## Ba5Ta2Nb2O15 (P-3m1): the share of Ba replaced by Sr that gives a chosen lattice parameter c

Calculations with SevenNet-l3i5+D3(BJ) in SevenNet 0.13.0 are used to find the share of Ba replaced by Sr that brings the lattice parameter c of Ba5Ta2Nb2O15 (P-3m1) to 11.6727 Å, within 0.0090 Å. Calculations can be done at 0, 40, 60, 80 and 100 % and at no other setting.

Starting at 60 %, the result is 11.7003 Å.

Too high as it stands, the result leaves the direction open, so a second run is made at 40 %, giving 11.7733 Å.

Moving the other way, since the last step led away from the target, the next run at 80 % gives 11.6779 Å.

The result lies close enough to 11.6727 Å, so the search stops after three runs.